We want to find, among 9 crystals that contain gadolinium, one whose maximum atomic spin moment is 6.90 μB to within 0.01 μB. Each candidate is calculated in turn with PBE+U in VASP 6.6.1. We start from the volume per atom of each candidate, which earlier calculations provide, as shown in the following table.

\begin{tabular}{lrr}
\hline
candidate & structure & volume per atom (Å³) \\
\hline
GdAl7Ag3 & R-3c & 18.60 \\
GdAg6Ge4 & Amm2 & 19.55 \\
Gd11Ni4Ag9 & Cmmm & 22.89 \\
Gd2Al3Co & P6\_3/mmc & 19.20 \\
SrGdBi3 & Pnna & 33.78 \\
Gd2FeSbO7 & Imma & 12.88 \\
GdY3V4O16 & C222 & 13.89 \\
Gd2CoC4 & Ibam & 13.47 \\
Gd2TlSi3 & Fddd & 22.30 \\
\hline
\end{tabular}

For crystals that contain gadolinium, earlier results suggest that the volume per atom and the maximum atomic spin moment mostly rise together, so those with a larger volume per atom tend to have a larger maximum atomic spin moment. This guides the choice.

A first calculation for GdY3V4O16 gives a maximum atomic spin moment of 6.84 μB. Below target. The next choice is Gd2Al3Co, with a larger volume per atom of 19.20 Å³. Its result is 7.01 μB. Because the result is too high, we choose GdAl7Ag3 next, whose volume per atom of 18.60 Å³ is smaller. Its value is 6.93 μB. The search ends here without a match. Going by the results so far and the rule that guided the search, the crystal we are after should have a volume per atom between 13.89 Å³ and 18.60 Å³, but none of the candidates we have not yet tried falls in that range. The closest result came from GdAl7Ag3, at 6.93 μB.